### A search over the pressure for a target maximum atomic spin moment in Ga2FeTe4 (P-42m)

For Ga2FeTe4 (P-42m), the task is to find the pressure at which the maximum atomic spin moment comes to 3.016 μB, give or take 0.008 μB. The runs were done with PBE in VASP 6.6.1. Keep in mind that we can only run the calculations at 0, 1.5, 3 and 6 GPa, so the answer has to be one of those settings.

A first run at 0 GPa gives 3.053 μB. Starting at an extreme setting has a useful consequence here: the value was too high, so every remaining candidate lies on the same side. The next run used 1.5 GPa and returned 3.013 μB. Since this is within the tolerance, the search is finished, with two runs in total. To hit 3.016 μB exactly, interpolation between the runs suggests a setting near 1.39 GPa.